Our target is a density of 4.71 g/cm³ for CrMoS4 (P-6m2), with a tolerance of 0.01 g/cm³. The setting we vary is the biaxial strain in the (0001) plane, and each run uses LDA in SIESTA. The workflow can run calculations only at -1.2, 0, +1.2 and +2.4 %.

At −1.2 %, the first calculation gives 4.89 g/cm³. So far the result is too high, and stretching a crystal usually lowers its density. The search therefore moves to 0 %, on the side that corrects this, and obtains 4.80 g/cm³. Drawing a straight line through the last two results, we expect the target near +1.2 %. We run the closest available setting, +1.2 %, and get 4.71 g/cm³. Since this is close enough to 4.71 g/cm³, within the tolerance, no further runs are needed. The search took three runs in total.